Here the biaxial strain in the (100) plane is varied until the calculated volume per atom of ZnBeCd2Se4 (Pm) lies within 0.1 Å³ of 24.5 Å³. All runs use PET-MAD-S 1.6 in UPET 0.3.1. The available settings are -0.75, 0, +0.75 and +1.5 %, and runs at any other setting are not possible.

The initial run is made at 0 % and returns 24.1 Å³. The latest result is too low. The next setting is taken from the side indicated by the fact that stretching a crystal usually gives it more volume, so the search proceeds to +0.75 %, where the value is 24.4 Å³. The value is close enough to the target, and the workflow ends the search at this point.